The biaxial strain in the (0001) plane at which GaAuTeSe (R3m) reaches a target mean nearest-neighbour distance

At which biaxial strain in the (0001) plane does the mean nearest-neighbour distance of GaAuTeSe (R3m) reach 2.503 Å, within 0.001 Å? This is answered by calculations with PBEsol in Quantum ESPRESSO 7.5. Within this protocol, a run can be made at each of -0.5, 0, +0.5 and +1 %, and at no setting outside this list.

A first calculation at 0 % returns 2.499 Å.

The present result is too low, and stretching a crystal usually moves its atoms apart. This points to +0.5 % as the next setting. There the value comes out at 2.503 Å.

With this the target of 2.503 Å is met within the tolerance, and the search is complete.